# Setting the electron affinity of Hf2TeSe2S (single layer) by varying the share of Hf replaced by Zr

We search for the share of Hf replaced by Zr that sets the electron affinity of Hf2TeSe2S (single layer) to 4.985 eV within 0.006 eV. Each run uses r2SCAN in VASP. Calculations are available only at 0, 25, 50, 75 and 100 %.

We start at 75 %. This gives 4.969 eV. The first value is too low. To learn which way to move, we run at 50 %. This gives 4.931 eV. The step moved the value away from the target. A run at 100 %, on the opposite side, returns 5.000 eV. The target of 4.985 eV lies between the results for 75 % and 100 %. These are neighbouring settings. Neither result lies within the tolerance. The closest is 100 %, with 5.000 eV. Linear interpolation reaches the target at about 88 %.